Finding the strain along [0001] under uniaxial stress that gives GaIn2Sb3 (P3m1) a chosen volume per atom

At which strain along [0001] under uniaxial stress does the volume per atom of GaIn2Sb3 (P3m1) reach 34.135 Å³, within 0.030 Å³? Calculations with PBE in SIESTA answer this. Calculations are available only at the following settings: -3, -2, -1 and 0 %.

At −2 %, the first calculation gives 34.300 Å³. The value so far is too high. Since stretching a crystal usually gives it more volume, the next setting should lie on the side this indicates, so we try −3 %. It gives 34.123 Å³. That is close enough to 34.135 Å³, and the search stops after two runs. By interpolation between the runs, we can estimate that exactly 34.135 Å³ is reached at about −2.93 %.